We searched 13 crystals that contain arsenic for a crystal whose bulk modulus equals 66.7 GPa to within 0.5 GPa, calculating one candidate at a time with PET-MAD-S 1.6+D3(BJ) in UPET 0.3.1.

Previously calculated values of the volume per atom for the candidates are summarised below.

```
candidate,volume per atom (Å³)
Al4GaInAs6 (P3m1),23.44
BiAs3Te5Se (Cm),29.47
Al3Ga3Sb3As2P (P31m),25.00
Y4As2Se3 (P-6m2),27.59
Ga5SbAs2P2 (R3m),22.52
Al6SbAsP4 (Pm),21.92
Ga4SbAs3 (Amm2),23.92
GaIn4As5 (Imm2),26.83
Ga4InAs5 (I-4),23.48
AlAs (wurtzite),22.61
Al4SbAsP2 (Pmm2),22.82
In6BAs7 (R3m),25.96
In6As5P (P3m1),27.54
```

Candidates were selected using the trend found earlier for crystals that contain arsenic: a larger volume per atom mostly came with a lower bulk modulus.

The first candidate was BiAs3Te5Se, for which the bulk modulus came out as 25.0 GPa. The result was too low, so a crystal with a smaller volume per atom was chosen next: Ga5SbAs2P2, with a volume per atom of 22.52 Å³. It gave 66.9 GPa. This crystal was therefore the one sought, and the search ended.